## Locating the share of Pt replaced by Cu at which Cd2Pt (antifluorite) attains a given mean nearest-neighbour distance

Using r2SCAN-L in VASP, we determined the share of Pt replaced by Cu required for the mean nearest-neighbour distance of Cd2Pt (antifluorite) to equal 2.7498 Å within 0.0040 Å. Runs are available at 0, 25, 50, 75 and 100 % and at no other settings.

The first calculation, at 0 %, gave 2.7909 Å.

An extreme setting was used for the first run, and its value exceeded the target. The remaining candidates therefore all lay to one side of it. Moving to 25 % gave 2.7507 Å. With this value inside the tolerance, the search was concluded.